## The share of Si replaced by Ge needed for a given density of Si3Sn (R3m)

At which share of Si replaced by Ge does the density of Si3Sn (R3m) reach 5.2 g/cm³, within 0.1 g/cm³? Calculations with PBE in VASP answer the question. Calculations are available only at 0, 33.3, 66.7 and 100 %.

The search begins at 33.3 %, which gives 4.1 g/cm³. The result lies below the target. Since one run cannot show the direction, a second one is made at 66.7 %. It yields 4.7 g/cm³.

The last two runs, joined by a straight line, point to about 95 %. The nearest setting on offer is 100 %. It gives 5.2 g/cm³. The result is within the tolerance, and with that the search is complete after three runs.